### Selecting from crystals of two elements by band gap

Among 9 crystals of two elements, we look for one with a band gap of 2.187 eV within 0.300 eV, calculating candidates one at a time with mBJ in VASP 6.6.1. Structural relaxation was carried out beforehand with HSE06+D3.

Each candidate's mean atomic mass, already known, is listed in the table.

```
candidate  structure  mean atomic mass (u)
Al2Te5          C2/m                 98.85
CS2             Cmce                 25.38
PbF4            C2/c                 56.64
P2S3          P2_1/c                 31.63
CF4             C2/c                 17.60
SnF4            C2/c                 38.94
Ga2Te5          C2/m                111.06
CS2           rutile                 25.38
CO2             Cmce                 14.67
```

Among crystals of two elements, a higher mean atomic mass has mostly gone with a smaller band gap in earlier results. The choice is guided by this.

1. First, Ga2Te5 is calculated, giving 0.759 eV.
2. Too low. The next candidate has a lower mean atomic mass: Al2Te5, at 98.85 u, gives 1.288 eV.
3. The value falls short of the target, so PbF4, with a lower mean atomic mass of 56.64 u, comes next and gives 2.955 eV.

Based on the results so far and the search rule, the wanted crystal should have a mean atomic mass between 56.64 u and 98.85 u, but none of the untried candidates falls in this range. The closest result was that of PbF4, 2.955 eV.